Here the task was to find, among 8 single layers, a crystal with an ionisation energy of 5.9 eV (tolerance 0.1 eV). We worked through them one by one with HISS calculations in the unnamed code. The geometries came from an earlier relaxation with HSE06+D3. Here is the band gap for each candidate, as known from earlier calculations.

\begin{tabular}{lr}
\hline
candidate & band gap (eV) \\
\hline
GeSbTe3 & 1.39 \\
Ga2SnI6 & 3.33 \\
Bi2Te3 & 1.49 \\
ZrS3 & 2.42 \\
CaCl2O4 & 5.72 \\
HfW2O8 & 6.21 \\
SiS2 & 2.74 \\
YSiTe3 & 1.93 \\
\hline
\end{tabular}

For single layers, earlier results suggested that when the band gap was larger, the ionisation energy was mostly higher too. That steered the choice. We started with YSiTe3, which gave 6.5 eV. It was too high, so we went for a crystal with a smaller band gap. That was GeSbTe3, at 1.39 eV, and it came out at 5.4 eV. From the last two results, a straight line gave about 1.64 eV as the band gap to aim for. Among the remaining crystals Bi2Te3 was closest, at 1.49 eV, and it gave 5.9 eV. So this crystal was the one, and the search ended.